**Biaxial strain in the (10-10) plane required for a target mean nearest-neighbour distance in Si7Sn5 (P3m1)**

To find at which biaxial strain in the (10-10) plane the mean nearest-neighbour distance of Si7Sn5 (P3m1) comes to 2.471 Å, within 0.002 Å, we ran calculations with PET-OMAD-S in UPET. Only the settings -1.6, -0.8, 0, +0.8 and +1.6 % can be used for the calculations.

At 0 %, the first calculation gives 2.482 Å. The value so far is too high. Since stretching a crystal usually moves its atoms apart, the next run moves to −1.6 %, which gives 2.463 Å. The straight line through the last two points crosses the target at about −0.93 %. Running at −0.8 %, the closest available setting, gives 2.472 Å. At −0.8 %, the result is 2.472 Å, which meets the target. The search took three runs.